Exercise: at which biaxial strain in the (111) plane does the band gap of MgO (rock salt) reach 4.55 eV, within 0.03 eV? We answer this with PBE calculations in CP2K. Consider only -1, 0, +1 and +2 %, since runs at any other setting are not possible here.

At 0 %, the calculation yields 4.42 eV.

The result falls short of the target. With only one run the direction is unknown, so we calculate at -1 % as well and obtain 4.54 eV. The value 4.54 eV at -1 % satisfies the condition. The search ends after two runs.